Which of the crystals of space group Cm that contain nitrogen has the wanted minimum direct gap

Among 10 crystals of space group Cm that contain nitrogen, which one has a minimum direct gap of 0.421 eV, within 0.040 eV? To answer this, we calculate the minimum direct gap with PBEsol in VASP 6.6.1, one candidate after another. The geometries were not relaxed with the same method. They had been relaxed with PBE in advance. The mean atomic mass requires no new calculation. The table shows it for every candidate.

| candidate | mean atomic mass (u) |
|---|---|
| ScAlGa4N6 | 36.2 |
| YAlGa4N6 | 39.9 |
| AlGa4InN6 | 42.1 |
| ZrTi5N4O6 | 30.2 |
| Ga3AlN4 | 36.5 |
| Y2In3BN6 | 51.4 |
| Al2Ga3InN6 | 38.5 |
| GaAlN2 | 31.2 |
| HfSiGeN4 | 47.9 |
| Ti4SN4O | 29.6 |

The choice is guided by a trend. For crystals of space group Cm that contain nitrogen, those with a higher mean atomic mass mostly show a smaller minimum direct gap. The search starts with ZrTi5N4O6, which gives 1.638 eV. Too high. We move to a higher mean atomic mass and select AlGa4InN6, with 42.1 u. There the value is 1.487 eV. The value is too high. A higher mean atomic mass is called for, so Y2In3BN6 comes next (51.4 u). The result is 0.449 eV. The result matches the target of 0.421 eV. This crystal is the one sought.